For HfS2 (CdI2 type), the number of layers is varied until the electron affinity comes within 0.006 eV of 5.414 eV. All runs use LDA in Quantum ESPRESSO. Structures were relaxed beforehand with PBE+D3(BJ). The choice of setting is limited to 1, 2, 3 and 5 layers.

The first calculation is done at 5 layers. It gives 5.524 eV. The first run sat at the edge of the available settings. It came out too high. Settings on only one side are left to try. The run with 3 layers gives 5.500 eV. The last change moved the value the right way. Going further, to 2 layers, gives 5.471 eV. The direction was right, the distance too short. A run at 1 layer gives 5.410 eV. The search ends here, after four runs. The result is within the tolerance.

Runs, in the order performed:

<table>
<tr><th>layers</th><th>electron affinity (eV)</th></tr>
<tr><td>5</td><td>5.524</td></tr>
<tr><td>3</td><td>5.500</td></tr>
<tr><td>2</td><td>5.471</td></tr>
<tr><td>1</td><td>5.410</td></tr>
</table>